Matching a target formation energy within a set of crystals that contain molybdenum

The task is to find, among 12 crystals that contain molybdenum, a crystal with a formation energy of −0.4153 eV/atom, within 0.0200 eV/atom. Each candidate is calculated in turn with PET-OMat-S in UPET.

From earlier calculations we already know the volume per atom of each candidate:

```
candidate,structure,volume per atom (Å³)
HfNb3Mo2C3,P3m1,13.98
V2MoN3,Immm,9.26
MnAl9CdMo,P-6m2,16.77
Cr4W3MoN8,P-3m1,9.33
TaMo2,CdI2 type,16.51
NiMoP2,P6_3/mmc,13.54
TiMoGe,P3m1,16.76
Li12MoTeN8,P-4m2,10.15
TiMo6,C2/m,15.78
MoB4,Immm,8.56
W3MoSi8,Immm,13.65
CrMo7N8,P3m1,9.91
```

For crystals that contain molybdenum, earlier results suggest a simple guide: a larger volume per atom usually comes with a higher formation energy.

1. The first candidate is NiMoP2, with a formation energy of −0.5743 eV/atom.
2. With the result below the target, the next choice is TaMo2, which has a larger volume per atom of 16.51 Å³. Its result is −0.1098 eV/atom.
3. A linear estimate from the last two results points to a volume per atom near 14.56 Å³. Among those left, HfNb3Mo2C3 is closest with 13.98 Å³, and its result is −0.4177 eV/atom.

With this result within the tolerance, we have found our crystal after three runs in total.